Identification of a crystal with a specified band gap among crystals that contain aluminium

The following question is considered: which of 10 crystals that contain aluminium has a band gap of 3.94 eV, within 0.20 eV? The band gap is obtained with r2SCAN+D3(BJ)-ATM in the unnamed plane-wave code, one candidate after another.

The volume per atom of each candidate is known from earlier calculations and is listed in the table below.

| candidate | volume per atom (Å³) |
|---|---|
| NaAlTe2 (Amm2) | 28.167 |
| AlCl3 (C2/m) | 22.360 |
| AlGaTeSe2 (R3m) | 23.634 |
| AlGa2InSb4 (Amm2) | 30.158 |
| Al5SbAs4 (Imm2) | 23.824 |
| La3YAl4O12 (Im-3m) | 10.574 |
| AlGa4InN6 (Cm) | 11.752 |
| GaAlAs2 (P-4m2) | 22.576 |
| Sc3Al3Ga5BN12 (P31m) | 11.252 |
| YAlGaN3 (Cc) | 12.710 |

Earlier results for crystals that contain aluminium show that those with a larger volume per atom mostly have a smaller band gap. This is used to guide the choice of candidates.

The search begins with Sc3Al3Ga5BN12, and its band gap is found to be 2.76 eV.

Since the value falls short of the target, a candidate with a smaller volume per atom is chosen, namely La3YAl4O12 (10.574 Å³). The calculation yields 3.86 eV.

The result lies within the tolerance of the target, so this is the crystal that was looked for, and the search is concluded after two runs.